# Finding a crystal with the right minimum direct gap among crystals that contain silicon

Among 13 crystals that contain silicon, we are looking for one with a minimum direct gap of 6.9 eV, within 0.3 eV. We compute the minimum direct gap for one crystal after another, using LDA in CP2K. One thing to keep in mind is that the structures were relaxed with PBEsol before these calculations were done. The table below gives the mean atomic mass of each candidate, which we know in advance.

```
candidate,structure,mean atomic mass (u)
SiO2,P4_12_12,20.0
SiGe2SnO8,P1,35.0
Ca2SiO4,Pnma,24.6
Si7SnC8,Pm,25.7
Si5GeN8,I-4,23.2
Sc2AlGaSiO8,Cm,26.4
Si4GeSn,Imm2,50.6
Zn3In2Si3N8,Pm,38.9
Fe2Si3,P-4c2,39.2
SiO2,P4_32_12,20.0
NaYSi2O6,P4/mmm,26.4
Si5Ge7,Cm,54.1
CrSi2,P6_422,36.1
```

We can use a trend from earlier results: among crystals that contain silicon, when the mean atomic mass goes up, the minimum direct gap mostly goes down. So when the minimum direct gap should be smaller, we pick a candidate whose mean atomic mass is higher.

First up is Si5Ge7, with a minimum direct gap of 0.6 eV. This is below the target. The next crystal is Si7SnC8, whose mean atomic mass of 25.7 u is lower. It gives 1.7 eV. With the value below the target, SiO2 (P4_12_12) is tried next for its lower mean atomic mass of 20.0 u. The result is 6.8 eV. This is the crystal we were looking for, so the search ends here.